The question addressed is at which number of layers the minimum direct gap of WTe2 (P6_3/mmc) reaches 1.045 eV, within 0.004 eV. This is answered by rev-vdW-DF2 calculations in Quantum ESPRESSO. Only the settings 1, 2, 3 and 4 layers are available for the runs.

A first run was made at 2 layers, giving 1.067 eV.
As the value is too high and the direction could not yet be judged, a second run was carried out at 4 layers. A value of 1.033 eV was obtained.
Since the target falls between the values at 2 layers and 4 layers, a run at 3 layers, between the two, was made and gave 1.044 eV.
As the target is reached within the tolerance, the search is stopped. Three runs were made in all.